# Finding the right biaxial strain in its plane for a chosen film height in ZrSeS (single layer)

The goal is a film height of 2.949 Å for ZrSeS (single layer), give or take 0.007 Å. The question is what biaxial strain in its plane gets there. We use optB88-vdW calculations in VASP to find out. Runs were possible at a fixed set of settings only. These were 0, +1, +2 and +3 %.

At +1 %, the calculation gives 3.004 Å. The result is above the target. We need a second point to learn the direction. At +3 %, we get 2.934 Å. One result is above the target and the other below, at +1 % and +3 %. A run at +2 %, in between, gives 2.970 Å. Between +2 % and +3 % there are no other settings to try. Their results fall on either side of 2.949 Å, but neither is close enough. The nearer one is +3 %, which gives 2.934 Å. A straight line between the two results crosses the target at about +2.6 %.